Which of 11 crystals that contain indium has a mean nearest-neighbour distance of 2.901 Å, within 0.020 Å? The mean nearest-neighbour distance is calculated with PET-MAD-S 1.6 in UPET 0.3.1, one candidate at a time. The mean atomic mass of each candidate is already known and is listed below.

| candidate | mean atomic mass (u) |
|---|---|
| CaIn (CsCl type) | 77.4 |
| Sc2Al2InN5 (R-3m) | 32.9 |
| KIn3Sb2Te2 (P-4m2) | 110.3 |
| InTlS2 (R-3m) | 95.8 |
| GaInAsP (Pm) | 72.6 |
| Ba2YInSe5 (Cmc2_1) | 97.0 |
| InSbS2 (P-6m2) | 75.2 |
| GaIn3Sb3N (Amm2) | 99.2 |
| Ga4In4TeSe6S (Amm2) | 85.7 |
| Al2InAsP4 (P3m1) | 46.0 |
| YScIn2N4 (R-3m) | 52.4 |

In previous results for crystals that contain indium, the mean nearest-neighbour distance is mostly larger when the mean atomic mass is higher. That trend guides which candidate to try.

The first candidate is Sc2Al2InN5, with a mean nearest-neighbour distance of 2.147 Å.

That is below the target, so the next candidate has a higher mean atomic mass: Ga4In4TeSe6S, at 85.7 u. It gives 2.592 Å.

The result is too low. We move to a crystal with a higher mean atomic mass, KIn3Sb2Te2 (110.3 u), which gives 2.902 Å.

This crystal is the one that was looked for, so the search stops here.